## Search over pressure for a target lattice parameter b of AlB3N4 (Imm2)

The aim is to find the pressure at which AlB3N4 (Imm2) has a lattice parameter b of 12.614 Å to within 0.070 Å. Each run is a rev-vdW-DF2 calculation in VASP 6.6.1. Runs are restricted to 0, 1.5, 3 and 4.5 GPa, with no intermediate settings possible.

The search begins at 0 GPa, with a result of 13.273 Å. The search moves to 1.5 GPa, because the value is too high and pressure usually shortens the lattice parameters. The result there is 12.759 Å.

The direction is right, so the search continues further, to 3 GPa, and obtains 12.402 Å. No setting meets the target. Adjacent settings 1.5 GPa and 3 GPa give results on either side of 12.614 Å, neither within the tolerance. With 12.759 Å, 1.5 GPa is the closer of the two. A linear estimate between them places the target at about 2.1 GPa.